# Crystals of space group P6/mmm: search for a given density

Among 8 crystals of space group P6/mmm, we looked for a density of 6.098 g/cm³ to within 0.200 g/cm³, calculating one candidate at a time with revPBE in the unnamed code. The table below gives the known mean atomic mass of each candidate.

| candidate | mean atomic mass (u) |
|---|---|
| Mg | 24.3 |
| K | 39.1 |
| Na | 23.0 |
| Sc | 45.0 |
| Ga | 69.7 |
| Ti | 47.9 |
| Bi | 209.0 |
| Sb | 121.8 |

For crystals of space group P6/mmm, earlier results indicated that the density is mostly higher where the mean atomic mass is higher. The choice was guided by this.

1. A first calculation for K gave 0.809 g/cm³.
2. The result fell short of the target, so we went to Sb, whose mean atomic mass of 121.8 u is higher. It gave 7.195 g/cm³.
3. Since the result was too high, we chose Ti, with a lower mean atomic mass (47.9 u). Its result was 4.542 g/cm³.
4. A straight line through the last two results put the target at a mean atomic mass of about 91.2 u. The nearest remaining candidate was Ga (69.7 u), which gave 5.836 g/cm³.

Between 69.7 u and 121.8 u was where the mean atomic mass of the wanted crystal should have been, according to the search rule and the results collected. When the search ended, no candidate left untried had a mean atomic mass in that range. The result nearest to it came from Ga, at 5.836 g/cm³.